# Pressure as a control parameter for the Fermi velocity of Co2NiIr (P4/mmm)

Calculations with PBE in Quantum ESPRESSO are used to find the pressure at which the Fermi velocity of Co2NiIr (P4/mmm) is 2.659 ×10⁵ m/s, within 0.008 ×10⁵ m/s. Runs can be performed at 0, 4, 8, 12 and 16 GPa and at no other settings.

The first run, at 0 GPa, gives 2.574 ×10⁵ m/s.
The search began at an extreme of the available settings. The value obtained there was too low, which leaves only settings on one side. Of these, 8 GPa is taken next and gives 2.656 ×10⁵ m/s.
With this result inside the tolerance, the search ends.